A search over the shear strain between [100] and [001] for a wanted band gap of SnPb4S5 (Immm)

We look for the shear strain between [100] and [001] that brings the band gap of SnPb4S5 (Immm) to 0.346 eV within 0.004 eV, calculating with r2SCAN in VASP 6.6.1. Calculations are available only at the following settings: 0, +2.25, +4.5 and +6.75 %.

Starting at 0 %, the result is 0.357 eV. The value obtained at the extreme setting used first is too high. This leaves only the settings on one side to be examined, beginning with +4.5 %, for which the calculation gives 0.314 eV. Since the results at 0 % and +4.5 % bracket the target, +2.25 % is chosen in between and yields 0.346 eV. The deviation from the target is now within the tolerance. The search therefore ends after three runs.

To close the protocol, the runs are listed below in the same order in which they were made.

```
strain (%),band gap (eV)
0,0.357
4.5,0.314
2.25,0.346
```